Finding the biaxial strain in the (110) plane at which Si2GeSn (P-4m2) has the desired in-plane stress

Runs with PBEsol in GPAW 26.7.0 were used to locate the biaxial strain in the (110) plane at which the in-plane stress of Si2GeSn (P-4m2) equals 0.6 GPa to within 0.1 GPa. The set of possible settings is fixed: -1, -0.5, +0.5 and +1 %.

Starting at -1 %, the result is -1.3 GPa. So far the value is too low. The next setting follows from the fact that more stretching needs more tensile stress, which points to -0.5 %. Its result is -0.6 GPa.

Linearly, the last two runs point to about +0.36 %. The nearest setting is +0.5 %, and the calculation there gives 0.6 GPa. That is within the tolerance, so the search stops here.